# Finding the pressure that gives HfO2 (P4_2/nmc) a chosen lattice parameter a

This page records a search for the pressure at which the lattice parameter a of HfO2 (P4_2/nmc) comes to 3.5763 Å, with a tolerance of 0.0020 Å. All runs use PBE in VASP 6.6.1. The runs are restricted to 0, 2.5, 5, 7.5 and 10 GPa. No other settings can be used.

We start at 0 GPa, which gives 3.5888 Å.

As pressure usually shortens the lattice parameters, and the result so far is too high, 2.5 GPa is tried next. It yields 3.5767 Å.

The result lies within the tolerance, which ends the search after two runs.